Matching a required elastic constant C33 among crystals of space group R3m that contain sulfur

The search is for a crystal among 12 crystals of space group R3m that contain sulfur whose elastic constant C33 is 78.8 GPa, within 5.0 GPa. Candidates are calculated one at a time with PET-OMat-S+D3(BJ) in UPET 0.3.1.

Earlier calculations give the mean nearest-neighbour distance of each candidate, as listed below.

| candidate | mean nearest-neighbour distance (Å) |
|---|---|
| InBiS3 | 2.67 |
| MgZn4Se4S | 2.43 |
| Cd4HgS5 | 2.54 |
| Zn3HgSeS3 | 2.38 |
| BiSbSeS2 | 2.79 |
| Zn2BeS3 | 2.21 |
| Cd3HgSe3S | 2.59 |
| Zn5Te3S2 | 2.45 |
| BiSb3S6 | 2.72 |
| YBiSe2S | 2.78 |
| Hg5TeSe2S2 | 2.63 |
| ZnBe3Te2S2 | 2.25 |

Earlier results for crystals of space group R3m that contain sulfur show that those with a larger mean nearest-neighbour distance mostly have a lower elastic constant C33. This relation guides the choice among the candidates.

First, BiSbSeS2 is calculated. Its elastic constant C33 comes out as 33.0 GPa. To raise the value, a crystal with a smaller mean nearest-neighbour distance is needed. Cd3HgSe3S, with 2.59 Å, gives 76.8 GPa. The result agrees with 78.8 GPa within the tolerance, which identifies this crystal as the one sought.